### Finding the strain along [100] under uniaxial stress that gives ScCoSi (Pnma) a chosen volume per atom

Goal: a volume per atom of 14.501 Å³ for ScCoSi (Pnma), within 0.007 Å³, by choosing the strain along [100] under uniaxial stress. Method: MACE-MPA-0, run in MACE. Only the settings -2.25, -1.5, -0.75 and 0 % are open to us.

We begin at -2.25 %. The result is 14.404 Å³. So far the value is too low. We know that stretching a crystal usually gives it more volume. The search therefore moves to -0.75 %. The result is 14.502 Å³. That result is close enough to the target of 14.501 Å³. The search stops here.